Screening crystals that contain selenium for a chosen minimum direct gap

Target: a minimum direct gap of 0.510 eV (tolerance 0.050 eV) among 10 crystals that contain selenium. I run PW91 in GPAW 26.7.0 on one candidate after another. I did not relax the structures with the method used for these numbers. They were relaxed with r2SCAN first. For all candidates the mean atomic mass is known beforehand, as listed here:

| candidate | mean atomic mass (u) |
|---|---|
| Hg2PbTe2Se (Imm2) | 157.09 |
| Mg2PbTe2Se (Imm2) | 98.33 |
| Cd2PbTe2Se (Imm2) | 127.70 |
| Ge2Sn6Te2Se5S (Pm) | 96.23 |
| GeSn2Te2Se (P3m1) | 107.37 |
| Ag3AsSe3 (R3c) | 90.78 |
| Zn2PbTe2Se (Imm2) | 112.02 |
| Sn6Pb2Te2Se5S (Pm) | 113.05 |
| Zn2BeSeS2 (P3m1) | 47.14 |
| Bi2Se3 (Pnma) | 130.97 |

Earlier results for crystals that contain selenium show that those with a higher mean atomic mass mostly have a smaller minimum direct gap. I use this to choose the next candidate.

I start with Ge2Sn6Te2Se5S: 0.989 eV. Too high, so next a crystal with a higher mean atomic mass: Cd2PbTe2Se, at 127.70 u. It gives 1.109 eV. Against the rule of thumb, Cd2PbTe2Se takes me further from the target. The mean atomic mass alone does not decide it, and I go on. Since the value is too high, I pick Hg2PbTe2Se, whose mean atomic mass is higher at 157.09 u. Result: 0.477 eV. It matches 0.510 eV within the tolerance, so this is the crystal I wanted.